Suppose we need the volume per atom of Zr2HfO6 (P-3m1) to be 10.708 Å³, within 0.020 Å³. Calculations with PBE in the unnamed plane-wave code tell us which pressure achieves this. Calculations are available only at the following settings: 0, 2.5, 5, 7.5 and 10 GPa.

A first calculation at 0 GPa yields 11.118 Å³. The value so far is too high. Since pressure lowers the volume per atom, the next setting to try is 5 GPa, which gives 10.898 Å³.

A linear estimate from the last two points puts the target near 9.3 GPa, so we run at 10 GPa, the closest setting, and obtain 10.698 Å³. That is close enough to the target of 10.708 Å³, and the search stops.

Each run mentioned above appears in the table that follows, listed in the sequence in which it was made.

| pressure (GPa) | volume per atom (Å³) |
|---|---|
| 0 | 11.118 |
| 5 | 10.898 |
| 10 | 10.698 |